The question is which of the 14 crystals of three elements reaches a minimum direct gap of 0.78 eV within 0.10 eV. Each candidate gets its own calculation with r2SCAN+D4 in VASP. The structures were not relaxed with the method used here. They were relaxed with PBE+D3(BJ) first. The mean atomic mass of each candidate is listed below. These values are already known.

| candidate | structure | mean atomic mass (u) |
|---|---|---|
| Hg3SeS2 | C2 | 124 |
| GaIn3Se4 | Pm | 91 |
| Bi3SbTe6 | R3m | 151 |
| AlB3N4 | Pmm2 | 14 |
| BiSbTe3 | P2_1/m | 143 |
| AgSO3 | P2_1/m | 38 |
| AlOF | Pmmn | 21 |
| BSbN2 | R3 | 40 |
| CuTe2I | P2_1/c | 111 |
| BiSbSe3 | R3m | 114 |
| Ga2TeSe | P-3m1 | 87 |
| Sb4Se3S3 | Pmc2_1 | 82 |
| Ga4Se3S | P3m1 | 68 |
| Sb2TeSe2 | R-3m | 106 |

The candidates are crystals of three elements. In earlier results for such crystals, a higher mean atomic mass mostly went with a smaller minimum direct gap. This rule guides the search. First comes BiSbSe3, with a minimum direct gap of 0.15 eV. Since this falls short of the target, the search moves to a lower mean atomic mass. GaIn3Se4 has 91 u and gives 0.73 eV. This is the crystal sought. The search took two runs.